This search looks for the biaxial strain in its plane at which the band gap of Sb2Te3 (single layer) comes to 0.40 eV, within 0.03 eV, using PBEsol in Quantum ESPRESSO 7.5. Our setup supports runs at 0, +1.5, +3 and +6 % only.

At 0 %, the first calculation yields 0.69 eV. The first run uses a setting at the end of the available range and gives a value that is too high. Only settings on one side remain, so the next run uses +3 %, which gives 0.40 eV. This lies within the tolerance of the target, so the search ends here.